Calculations with Tersoff in LAMMPS 22 Jul 2025 were used to find the strain along [0001] under uniaxial stress that brings the mean nearest-neighbour distance of Si11Ge3 (R3m) to 2.3541 Å within 0.0009 Å. The computed settings are restricted to -1, -0.5, 0, +0.5 and +1 %.

A first run was made at 0 %. It gives 2.3636 Å. It is known that stretching a crystal usually moves its atoms apart. As the value so far is too high, the next run used −1 % and yielded 2.3547 Å. This meets the target within the tolerance, so the search terminates.